Effect of biaxial strain in the (100) plane on the in-plane stress of WO2F2 (Pmc2_1)

The aim is the biaxial strain in the (100) plane giving WO2F2 (Pmc2_1) an in-plane stress of 1.3 GPa, within 0.4 GPa, found by rev-vdW-DF2 calculations in Quantum ESPRESSO. The runs are restricted to -2, -1, +1 and +2 %.

The search starts at −2 %, with −4.5 GPa. The value so far is too low. Since more stretching needs more tensile stress, the next run uses −1 %, which gives −2.0 GPa. A straight line through the last two runs reaches the target at about +0.3 %, and the nearest available setting, +1 %, gives 1.4 GPa. As this lies within the tolerance, no further runs are needed. The search took three runs.